Searching crystals of space group P4/mmm that contain tellurium for a target minimum direct gap

The question here is which of 9 crystals of space group P4/mmm that contain tellurium has a minimum direct gap of 0.26 eV, within 0.06 eV. The minimum direct gap is calculated with PBEsol in VASP, one candidate at a time.

Earlier calculations give the formation energy for every candidate, as shown in the following table.

```
candidate,formation energy (eV/atom)
WTeO6,-1.492
SrZrTeO2,-2.246
La8Te3SO8,-3.096
Lu8Te3SO8,-3.114
Li5GaTeN2,-0.508
Ca6TeCN2,-0.644
Y8Te3SO8,-3.082
Ca6P2TeC,-0.361
SnPb3Te4,-0.349
```

Earlier results for crystals of space group P4/mmm that contain tellurium show that those with a higher formation energy mostly have a smaller minimum direct gap. This guides the choice of the next candidate.

1. First we calculate La8Te3SO8, which gives 1.98 eV.
2. Since the result exceeds the target, the next choice is SnPb3Te4, whose formation energy of -0.349 eV/atom is higher. It yields 0.24 eV.

So this is the crystal that was looked for, and no further candidates need to be checked.